The question is which of 13 crystals of space group P3m1 has a density of 7.9 g/cm³, within 0.2 g/cm³. I calculate the density for one candidate at a time with r2SCAN+rVV10 in VASP 6.6.1. Known beforehand is the mean atomic mass of each candidate, as listed here:

| candidate | mean atomic mass (u) |
|---|---|
| Zr2Ta | 121.1 |
| Si2Ge3Sn | 65.5 |
| HfSnS4 | 70.9 |
| SiGe5 | 65.2 |
| WMo2Te4Se2 | 116.0 |
| Ga3SbAsP | 72.8 |
| Al4In2Sb3N3 | 62.1 |
| TiSnSe4 | 80.4 |
| AlSiPbH | 65.8 |
| CaAlSiH | 24.0 |
| GeBi2Sb2S7 | 79.9 |
| SnSbBr | 106.8 |
| Re2Te2SeS | 123.1 |

Earlier results for crystals of space group P3m1 show that those with a higher mean atomic mass mostly have a higher density. I use this to guide the choice of the next candidate.

For the first candidate, AlSiPbH, the result is 5.9 g/cm³. Since the result falls short of the target, I choose SnSbBr, with a higher mean atomic mass of 106.8 u. It yields 5.5 g/cm³. For SnSbBr, the value went the wrong way, contrary to the rule of thumb, so the mean atomic mass does not decide everything. I go on. Since the result falls short of the target, I choose Zr2Ta, with a higher mean atomic mass of 121.1 u. It yields 9.5 g/cm³. Linear estimate from the last two results: the target at a mean atomic mass near 115.4 u. The closest remaining candidate is WMo2Te4Se2, with 116.0 u, and it yields 7.8 g/cm³. This is the crystal sought. The search is complete.